This search looks among 9 crystals that contain oxygen for one with a density of 6.5 g/cm³, within 0.1 g/cm³. Candidates are calculated one by one with PBEsol in VASP 6.6.1.

The table below gives the mean atomic mass of each candidate, which is already known.

```
candidate,mean atomic mass (u)
WSiO5 (Pm),41.70
Ca2Ti3O8 (C2/m),27.06
LaCo3B4O12 (R32),27.55
HfSiSn2O8 (P2/m),47.67
ZnGa2In2CdO8 (Pm),48.20
SiAs2O7 (P2_1/c),28.99
BaY2HfO6 (R32),58.96
HfTi2SnO8 (P2),43.41
NiAs2O6 (P-31m),33.84
```

Among crystals that contain oxygen, a higher mean atomic mass mostly goes with a higher density. This follows from earlier results and guides the search.

The search begins with HfTi2SnO8. Its density is 5.7 g/cm³. Too low. A crystal with a higher mean atomic mass is next. ZnGa2In2CdO8 has 48.20 u and gives 6.5 g/cm³. This crystal meets the target. The search took two runs.